## Finding a crystal with a given minimum direct gap among crystals of three elements

Here it is shown how one of 10 crystals of three elements can be found with a minimum direct gap within 0.10 eV of 0.60 eV. Each calculation is made with PBEsol in SIESTA and covers a single candidate. The crystal structures used here had been relaxed beforehand with a different method, rev-vdW-DF2.

The mean atomic mass of each candidate is already known and is listed in the following table.

| candidate | mean atomic mass (u) |
|---|---|
| GeSnSe2 (P2_1/m) | 87 |
| CdPb5S6 (Cmm2) | 112 |
| AgBiS2 (P3m1) | 95 |
| GeSnS3 (P2_1/c) | 58 |
| MgIn2H8 (P-3m1) | 24 |
| GeBi4Te7 (P-3m1) | 150 |
| ZnSnO2 (Pm) | 54 |
| MgSnO2 (Pm) | 44 |
| MgB2H8 (P-3m1) | 5 |
| Mg5CdS6 (Cmm2) | 36 |

The choice of candidates can be guided by earlier results for crystals of three elements. In those, the minimum direct gap was mostly smaller when the mean atomic mass was higher.

First, GeSnSe2 is calculated, and a value of 0.77 eV is found.

The result lies above the target. For this reason CdPb5S6 is taken next, as its mean atomic mass is higher (112 u). A value of 0.62 eV is obtained.

This result lies within the tolerance, and the search among the crystals is stopped here after two runs.